One candidate at a time, MACE-MPA-0 calculations in MACE are used to find which of 12 crystals with the cubic perovskite structure reaches an elastic constant C11 of 282.0 GPa, to within 6.0 GPa. The formation energy of each candidate, taken from earlier calculations, is listed below.

| candidate | formation energy (eV/atom) |
|---|---|
| SrGeO3 | -2.351 |
| GdGaO3 | -2.609 |
| CaTaO3 | -2.920 |
| SiPbO3 | -1.877 |
| MgTaO3 | -2.386 |
| SrPbO3 | -1.769 |
| BaRuO3 | -1.860 |
| MgSnO3 | -1.624 |
| BaTaO3 | -2.996 |
| SrTaO3 | -3.015 |
| BaSiO3 | -2.581 |
| HfSnO3 | -2.592 |

Earlier results for crystals with the cubic perovskite structure show that those with a higher formation energy mostly have a lower elastic constant C11. This trend, which holds for crystals with the cubic perovskite structure, was used to guide the choice.

The search begins with SiPbO3, which gives 167.8 GPa. To raise the value, HfSnO3 is calculated (formation energy -2.592 eV/atom, lower): 312.6 GPa. A straight line through the last two results puts the target at a formation energy of about -2.441 eV/atom. Of those left, MgTaO3 comes nearest (-2.386 eV/atom) and gives 408.3 GPa. The result for MgTaO3 moved away from the target, against the rule of thumb. The formation energy is therefore not all that counts. The search is continued. Since the result is too high, SrGeO3 follows, its formation energy being higher at -2.351 eV/atom. It gives 280.7 GPa. The crystal sought is therefore this one. No further candidates were examined.